Controlling the density of Rb2S (antifluorite) through the biaxial strain in the (001) plane

A search was made for the biaxial strain in the (001) plane at which the density of Rb2S (antifluorite) equals 2.84 g/cm³ to within 0.01 g/cm³, using PBE as implemented in Quantum ESPRESSO. Only the settings -3, -2, -1 and 0 % can be examined, as the runs are restricted to these values.

The value obtained at -2 %, the starting point, is 2.92 g/cm³. It is known that stretching a crystal usually lowers its density. As the result so far was too high, the search continued with 0 %, yielding 2.84 g/cm³. This lies within the tolerance, and the search ended there.